At which biaxial strain in the (001) plane does KMgSb (P4/nmm) have a volume per atom of 32.24 Å³, within 0.06 Å³? Calculations with PET-OMat-S in UPET provide the answer. Runs exist for -3, -2, -1 and 0 % and for no other settings, so the question has to be answered on this grid.

At -2 %, the starting point, the result is 31.82 Å³. As stretching a crystal usually gives it more volume, and the present value is too low, the search moves towards -1 %. With this setting we obtain 32.22 Å³. Since this lies within the tolerance, no further runs are needed. In total the search took two runs.